Finding the share of Si replaced by Ge at which Si5C7 (Cm) reaches a target lattice parameter c

To find the share of Si replaced by Ge that gives Si5C7 (Cm) a lattice parameter c of 7.281 Å (within 0.030 Å), I ran a series of r2SCAN calculations in the unnamed code. The set of settings is fixed at 0, 40, 60, 80 and 100 %, and runs outside that set are not possible.

The first calculation is at 100 % and yields 7.813 Å. At an end of the range, the first value was too high. There is nothing further out to try, so the search steps inward to 60 %, where the value is 7.599 Å. A straight line through the last two runs reaches the target at about 1 %. The nearest available setting is 0 %, which gives 7.285 Å. That is within tolerance of the target, so the search stops here.